Determination of the pressure at which TiSi2GeO8 (P3m1) attains a prescribed lattice parameter a

Calculations with PET-OMAD-S, performed with UPET, are used to establish at which pressure the lattice parameter a of TiSi2GeO8 (P3m1) comes to 5.28 Å within 0.01 Å. The settings open to calculation are restricted to 0, 5, 10, 15 and 20 GPa.

At 5 GPa, the first run yields 5.35 Å. The value obtained so far is too high. Since pressure usually shortens the lattice parameters, the next run is made at 10 GPa, which gives 5.28 Å. The deviation from the target of 5.28 Å is within the tolerance, so the search stops here, after two runs in all.